**Screening films that contain niobium by density of states near the Fermi level**

The question is which of 13 films that contain niobium reaches a density of states near the Fermi level of 0.254 states/eV per atom, to within 0.030 states/eV per atom. Each candidate is calculated separately with PBEsol, using VASP. Before choosing, we collect what is already known. Earlier calculations provide the mean nearest-neighbour distance for each candidate:

```json
[
  {"candidate": "NbO2(100)", "crystal structure": "C2/m", "film": "18.4 Å", "mean nearest-neighbour distance (Å)": 1.9180},
  {"candidate": "NbS2(100)", "crystal structure": "rutile", "film": "9.0 Å", "mean nearest-neighbour distance (Å)": 2.3681},
  {"candidate": "Hf4NbC5(110)", "crystal structure": "I4/mmm", "film": "4.6 Å", "mean nearest-neighbour distance (Å)": 2.1958},
  {"candidate": "TiNbNi2Si4(100)", "crystal structure": "–", "film": "8 Å, Nb at the surface", "mean nearest-neighbour distance (Å)": 2.3808},
  {"candidate": "NbWSi4(100)", "crystal structure": "Cmmm", "film": "9.1 Å", "mean nearest-neighbour distance (Å)": 2.5789},
  {"candidate": "TiNbAl6(010)", "crystal structure": "C2/m", "film": "5.7 Å", "mean nearest-neighbour distance (Å)": 2.6813},
  {"candidate": "TaNbN2(100)", "crystal structure": "Imm2", "film": "8.8 Å", "mean nearest-neighbour distance (Å)": 2.1404},
  {"candidate": "NbW4(010)", "crystal structure": "Fmmm", "film": "4.5 Å", "mean nearest-neighbour distance (Å)": 2.5954},
  {"candidate": "Nb3Al8(100)", "crystal structure": "C2/m", "film": "4.6 Å", "mean nearest-neighbour distance (Å)": 2.6645},
  {"candidate": "Ti3Nb(100)", "crystal structure": "I4/mmm", "film": "5.9 Å", "mean nearest-neighbour distance (Å)": 2.6825},
  {"candidate": "Nb2AsP(100)", "crystal structure": "Imm2", "film": "5.0 Å", "mean nearest-neighbour distance (Å)": 2.4714},
  {"candidate": "NbMo2(10-10)", "crystal structure": "–", "film": "12 Å, Mo at the surface", "mean nearest-neighbour distance (Å)": 2.6145},
  {"candidate": "TaNbCN(100)", "crystal structure": "Pmm2", "film": "7.8 Å", "mean nearest-neighbour distance (Å)": 2.1209}
]
```

The choice is guided by earlier results for films that contain niobium. In these, the crystals with a larger mean nearest-neighbour distance mostly also have a higher density of states near the Fermi level.

First, TiNbNi2Si4(100) is calculated. The result is a density of states near the Fermi level of 0.524 states/eV per atom.

The result is above the target. The next choice is a crystal with a smaller mean nearest-neighbour distance: Hf4NbC5(110), at 2.1958 Å. It gives 0.247 states/eV per atom.

The result lies within the tolerance around the target, which makes this crystal the answer to the search.